We search 12 crystals of space group Imm2 for a longitudinal speed of sound of 7.1 km/s, within 0.1 km/s, with one PBEsol calculation in the unnamed plane-wave code per candidate. The table lists the mean nearest-neighbour distance of each candidate from previous calculations.

| candidate | mean nearest-neighbour distance (Å) |
|---|---|
| Mg2Zn2CdTe5 | 2.71 |
| Ge3Sn3N8 | 2.00 |
| AlGaBSb3 | 2.49 |
| AlInBSb3 | 2.53 |
| Zn5TeSe2S2 | 2.41 |
| MgBe4Se4S | 2.23 |
| Ag2GeTeS2 | 2.38 |
| SiGeSnPbO8 | 1.87 |
| Zr3Mn3Ir3SiGe2 | 2.63 |
| NaLi2Lu3Rh3Sb3 | 2.80 |
| Al3AsP2 | 2.38 |
| Mg4CdSe4S | 2.54 |

The choice uses the trend found earlier for crystals of space group Imm2: a larger mean nearest-neighbour distance mostly comes with a lower longitudinal speed of sound.

The search begins with NaLi2Lu3Rh3Sb3, with a longitudinal speed of sound of 4.3 km/s. Being too low, the result calls for a smaller mean nearest-neighbour distance. MgBe4Se4S, with 2.23 Å, gives 5.8 km/s. This is too low, so a crystal with a smaller mean nearest-neighbour distance follows: Ge3Sn3N8 (2.00 Å), which gives 7.1 km/s. This result is within tolerance of the target, so this is the crystal sought.